The task is to find the biaxial strain in the (0001) plane at which the minimum direct gap of BN (P6_3/mmc) reaches 3.407 eV, within 0.009 eV. We answer it with rev-vdW-DF2 calculations in VASP 6.6.1. Calculations are available only at -0.75, 0, +0.75 and +1.5 %, so the answer has to be chosen from among these settings.

At 0 %, the first run gives a value of 3.521 eV. The value is above the target, but one run alone does not show the direction, so we try +1.5 % next and obtain 3.405 eV.

This is within the tolerance, so the search ends here after two runs. An interpolation between the runs puts exactly 3.407 eV at roughly +1.474 %.